Search over biaxial strain in the (0001) plane for the target volume per atom of MoSeS (R3m)

This search looks for the biaxial strain in the (0001) plane at which the volume per atom of MoSeS (R3m) comes to 19.432 Å³, within 0.040 Å³, using rev-vdW-DF2 in VASP. The available runs cover -1.5, -0.75, 0, +0.75 and +1.5 % and no other settings.

The search begins at 0 %, with a result of 19.070 Å³.

The value so far is too low. Since stretching a crystal usually gives it more volume, the search moves to +1.5 %, which gives 19.459 Å³. This value falls within the tolerance, and the search concludes.